**A wanted minimum direct gap among crystals of four elements**

A minimum direct gap of 3.479 eV is wanted, within 0.100 eV. The candidates are 11 crystals of four elements. Each is calculated in turn, with PBEsol in VASP 6.6.1. Values of formation energy from earlier calculations are available for all candidates. They are shown here.

| candidate | structure | formation energy (eV/atom) |
|---|---|---|
| Ga2InAs2P | I-4m2 | -0.2671 |
| BaMgFeH6 | F-43m | -0.3188 |
| MgHfB2O6 | R-3 | -2.9403 |
| Ga4SbAsP2 | I-4 | -0.2840 |
| Rb4NbGaF12 | P-3m1 | -2.9691 |
| CsLaSn2O6 | P4/mmm | -2.1798 |
| CsNaTa2O6 | Amm2 | -2.6160 |
| Be2Cd3Se4S | I-4m2 | -0.6064 |
| Cu4SiGeS6 | P1 | -0.4317 |
| SiGe2SnO8 | P3m1 | -1.8070 |
| Lu2YSc3O9 | P3m1 | -3.5500 |

Earlier results are available for crystals of four elements. They show that those with a higher formation energy mostly have a smaller minimum direct gap, and the candidates are chosen accordingly. First, BaMgFeH6 is calculated. The result is 1.366 eV. The value is too low. The next candidate, CsLaSn2O6, has a lower formation energy (-2.1798 eV/atom). For it, 1.392 eV is obtained. This is too low. So a crystal with a lower formation energy is taken next: Lu2YSc3O9, with -3.5500 eV/atom. It gives 3.818 eV. The last two results are joined by a straight line. It meets the target near a formation energy of -3.3585 eV/atom. So Rb4NbGaF12 is taken, at -2.9691 eV/atom, and gives 3.365 eV. The search ends without a match. From the results so far and the search rule, the wanted crystal should have a formation energy between -3.5500 eV/atom and -2.9691 eV/atom. No untried candidate falls in this range. The closest result was obtained for Rb4NbGaF12, at 3.365 eV.